# Which biaxial strain in the (001) plane brings Al4Ga2As3P3 (Pm) to the wanted band gap

To find the biaxial strain in the (001) plane at which the band gap of Al4Ga2As3P3 (Pm) comes to 1.978 eV (within 0.009 eV), I did a series of mBJ calculations with VASP 6.6.1. These calculations start from structures that had already been relaxed with r2SCAN. For the setting itself, the options are limited to -1.5, -1, -0.5 and 0 %.

The run at 0 % came first, with 2.033 eV. After the first result came back too high at an end of the range, the search could only go one way. −1 % was next in line and returned 1.927 eV.

Drawing a straight line through the last two results puts the target near −0.52 %, so I went to the closest setting, −0.5 %, and got 1.984 eV. Since that falls inside the tolerance, no further runs were needed. In total it took three runs.